Searching crystals of space group Pmm2 that contain molybdenum for a target transverse speed of sound

Among 13 crystals of space group Pmm2 that contain molybdenum, we look for a transverse speed of sound of 3.955 km/s within 0.080 km/s, computing each candidate with MACE-MPA-0 in MACE.

Earlier calculations give the volume per atom for every candidate, as the following table shows.

| candidate | volume per atom (Å³) |
|---|---|
| AgPt2IrMo4 | 15.4 |
| PtIrWMo | 15.1 |
| Nb3Co3Ru5Mo | 14.3 |
| AlPt2Mo | 15.0 |
| TiMoN2 | 9.8 |
| Pt2WMo | 15.3 |
| NbW2MoC4 | 10.6 |
| ZrTaAl12WMo | 15.4 |
| NbPt2Mo | 15.8 |
| CrMo7N8 | 9.8 |
| ZrMoS2 | 16.0 |
| Ta2WMoC4 | 10.8 |
| WMoN2 | 9.9 |

Among crystals of space group Pmm2 that contain molybdenum, a larger volume per atom has mostly gone together with a lower transverse speed of sound in earlier results, and the search makes use of this.

1. We begin with TiMoN2 and find 4.510 km/s.
2. The result lies above the target. We move to a larger volume per atom and choose Ta2WMoC4 (10.8 Å³), which yields 3.338 km/s.
3. The last two results define a line that meets the target at a volume per atom of roughly 10.3 Å³. We choose NbW2MoC4, with 10.6 Å³, and get 3.825 km/s.
4. Too low. Next comes WMoN2, with a smaller volume per atom of 9.9 Å³. We obtain 4.027 km/s.

This crystal matches the target of 3.955 km/s, and the search stops after four runs.